# Selection from crystals that contain selenium by maximum atomic spin moment

From 15 crystals that contain selenium, a crystal with a maximum atomic spin moment of 1.60 μB, within 0.20 μB, is to be found. Candidates are calculated singly with PBE in the unnamed plane-wave code. The mean nearest-neighbour distance of each candidate is known from earlier calculations and is listed below.

| candidate | mean nearest-neighbour distance (Å) |
|---|---|
| VBiSe2O2 (Cmmm) | 2.21 |
| GdTlTeSe (R3m) | 3.10 |
| Mn2Bi2Se2O3 (I4/mmm) | 2.33 |
| V4SeS7 (R3m) | 2.34 |
| FeCuIr4Se8 (F-43m) | 2.47 |
| CaMn2Se4 (spinel) | 2.64 |
| CoCu2Se3 (P-6m2) | 2.36 |
| MgMnSe2 (Fd-3m) | 2.72 |
| KGdIr2Se6 (P4/mmm) | 2.66 |
| CuSeO4 (Cmcm) | 1.72 |
| MgMnSe2 (R3m) | 2.56 |
| CaFe2Se4 (I4_1/amd) | 2.52 |
| VSeO5 (Pnma) | 1.69 |
| Cr3Se4 (C2/m) | 2.55 |
| MnZn4Se5 (R3m) | 2.49 |

In choosing among the candidates, use is made of the observation that, for crystals that contain selenium, a larger mean nearest-neighbour distance mostly goes with a larger maximum atomic spin moment. First, CaMn2Se4 is calculated. Its maximum atomic spin moment is 3.81 μB. Since the value is too high, VBiSe2O2 is calculated next for its smaller mean nearest-neighbour distance of 2.21 Å. The result is 0.65 μB. From a straight line through the two latest results, a mean nearest-neighbour distance of about 2.34 Å is expected. Of the remaining crystals, V4SeS7 (2.34 Å) is nearest, giving 0.84 μB. The result is too low. FeCuIr4Se8, whose mean nearest-neighbour distance is larger at 2.47 Å, follows and gives 3.00 μB. The linear estimate based on the last two results is a mean nearest-neighbour distance of 2.39 Å. CoCu2Se3, with 2.36 Å, is the closest candidate left, and 1.66 μB is obtained. The crystal sought is thus identified after five runs.